In this example we search 8 films with (100) faces for one with a minimum direct gap of 3.68 eV, within 0.10 eV. Each candidate's minimum direct gap is calculated in turn with PBEsol in VASP. Earlier calculations provide the following values of the mean nearest-neighbour distance for the candidates.

```
candidate        crystal structure    film  mean nearest-neighbour distance (Å)
Li2CN2(100)                 I4/mmm   7.3 Å                               1.5401
NbAlO4(100)                   C2/m  17.4 Å                               1.8602
Ag2GeS3(100)                Cmc2_1  17.5 Å                               2.2954
Zn5TeSe2S2(100)               Imm2   4.0 Å                               2.3165
CaLi2SiO4(100)               I-42m  10.1 Å                               1.7939
ZrSeO(100)                  P4/nmm   9.1 Å                               2.3395
Zn4CdSe4S(100)                Imm2   8.0 Å                               2.3727
Sc3Al2N5(100)                 C2/m  13.2 Å                               2.0290
```

For films with (100) faces, earlier results suggest that the minimum direct gap is mostly smaller where the mean nearest-neighbour distance is larger. This is our guide in choosing the next candidate.

1. We start with Sc3Al2N5(100), whose minimum direct gap comes out as 0.97 eV.
2. We are below the target, so we go to Li2CN2(100), whose mean nearest-neighbour distance is smaller at 1.5401 Å. This gives 3.65 eV.

This is within the tolerance, so this crystal is the one we were looking for.